**What biaxial strain in the (110) plane gives CdSe (zinc blende) the mean nearest-neighbour distance we are after**

To find the biaxial strain in the (110) plane at which CdSe (zinc blende) has a mean nearest-neighbour distance of 2.6767 Å (within 0.0008 Å), I did a series of HSE06 runs with VASP. The calculations can only be run at 0, +0.8, +1.6 and +2.4 %.

A first calculation at +1.6 % came out at 2.6721 Å. Because stretching a crystal usually moves its atoms apart, a value that is too low tells you which side of the range to search. I therefore went to +2.4 % and got 2.6772 Å. That falls within the tolerance, so no further runs were needed.